Search among lutetium-doped crystals for a target change in volume per atom

The aim is to find, among 10 lutetium-doped crystals, a crystal whose change in volume per atom is 2.81 % within 0.10 %. Each candidate is calculated in turn with MACE-MPA-0 in MACE. For each candidate, the distance to the site's neighbours has been calculated before. These values are summarised in the table that follows.

| candidate | crystal structure | defect | mean distance to neighbours (Å) |
|---|---|---|---|
| Nb | bcc | Lu-doped, cell of 32 atoms | 2.98 |
| Ru | hcp | Lu-doped, cell of 36 atoms | 2.79 |
| ThIr2 | cubic Laves | Lu-doped, cell of 24 atoms | 3.20 |
| YAl2 | cubic Laves | Lu-doped, cell of 24 atoms | 3.29 |
| CaH2 | Pnma | Lu-doped, cell of 24 atoms | 2.26 |
| SrTiO3 | I4/mcm | Lu-doped, cell of 40 atoms | 2.13 |
| GdYPt2Bi2 | R3m | Lu-doped, cell of 24 atoms | 2.86 |
| TaSi4C5 | P3m1 | Lu-doped, cell of 40 atoms | 2.24 |
| Sc2C | CdI2 type | Lu-doped, cell of 27 atoms | 2.37 |
| TiO2 | I4_1/amd | Lu-doped, cell of 30 atoms | 2.15 |

Earlier results are available for lutetium-doped crystals. They show that the change in volume per atom mostly falls as the distance to the site's neighbours rises, so a larger distance to the site's neighbours points to a smaller change in volume per atom. This guides the selection. The first calculation, for Lu-doped ThIr2, gives −0.78 %. This result is too low, so the next candidate should have a smaller distance to the site's neighbours. It is Lu-doped TiO2, with a distance to the site's neighbours of 2.15 Å, and gives 2.68 %. Too low a result calls for a smaller distance to the site's neighbours. The candidate Lu-doped SrTiO3, at 2.13 Å, gives 2.85 %. The crystal therefore meets the target. No further candidates were examined.